Which of 9 crystals of space group P-3m1 that contain nitrogen reaches a transverse speed of sound of 4.637 km/s, within 0.090 km/s? We answer by computing candidates in turn with SevenNet-0 in SevenNet 0.13.0.

The mean atomic mass is already known for every candidate, as listed below.

\begin{tabular}{lr}
\hline
candidate & mean atomic mass (u) \\
\hline
Hf2MoCN2 & 82.16 \\
Ti4Ru2CN & 52.45 \\
Hf2NbCN2 & 81.65 \\
Ti3CN2 & 30.60 \\
CrW2MoN4 & 71.46 \\
Zr6C5N & 51.78 \\
Nb8CN7 & 53.33 \\
Hf2SeN2 & 92.79 \\
HfMo3N4 & 65.30 \\
\hline
\end{tabular}

Earlier results for crystals of space group P-3m1 that contain nitrogen show that a higher mean atomic mass mostly goes with a lower transverse speed of sound. This trend guides the choice of candidates.

The first candidate is Ti4Ru2CN. Its transverse speed of sound comes out as 3.009 km/s.

This falls short of the target. The next candidate has a lower mean atomic mass. We choose Ti3CN2, with 30.60 u, which yields 5.456 km/s.

This exceeds the target. The next candidate has a higher mean atomic mass. We choose Zr6C5N, with 51.78 u, which yields 4.585 km/s.

This lies within the tolerance, so this crystal is the one looked for.